# Which of the crystals of space group P4/mmm has the wanted mean nearest-neighbour distance

I looked for a crystal among 9 crystals of space group P4/mmm whose mean nearest-neighbour distance is 2.54 Å, allowing 0.02 Å either way, using PBEsol in GPAW on one candidate at a time. Below are the candidates with their known mean atomic mass.

| candidate | mean atomic mass (u) |
|---|---|
| CoPdSi4 | 46 |
| VCd2Ge | 87 |
| TiAl | 37 |
| Li3Au | 54 |
| Mg4SiSn | 41 |
| Cs2LiSbCl6 | 61 |
| AgAu | 152 |
| CsGeI2Cl | 99 |
| RbKCd2F6 | 46 |

Earlier results for crystals of space group P4/mmm show that those with a higher mean atomic mass mostly have a larger mean nearest-neighbour distance. I use this to guide the choice.

The first candidate is CoPdSi4, and its mean nearest-neighbour distance comes out as 2.34 Å. The result is too low. Next is VCd2Ge, whose mean atomic mass is higher at 87 u, and it gives 2.78 Å. Going by a straight line through the last two results, the target lies near a mean atomic mass of 65 u. The closest remaining candidate is Cs2LiSbCl6, at 61 u, which gives 2.82 Å. Against the rule of thumb, Cs2LiSbCl6 takes the value further from the target. So the mean atomic mass is not the only factor, and the search continues. To bring the value down I go to a lower mean atomic mass: Li3Au at 54 u gives 2.55 Å. I stopped here, since this crystal fits the target of 2.54 Å.